Pressure needed for a given band gap in ZnSe (zinc blende)

Calculations with HSE06@PBE, run in GPAW, were used to find the pressure that brings the band gap of ZnSe (zinc blende) to 2.43 eV, allowing a deviation of 0.01 eV. Atomic positions and cells were taken from a prior relaxation with PBEsol. Calculations for this entry are available only at 0, 0.5, 1 and 2 GPa.

Starting at 0 GPa, the calculation gives 2.39 eV.

The opening run sat at the end of the available range and fell short of the target. Only one direction is left to try, so 0.5 GPa follows, with a result of 2.43 eV. With this the result falls inside the tolerance, so no further runs are needed.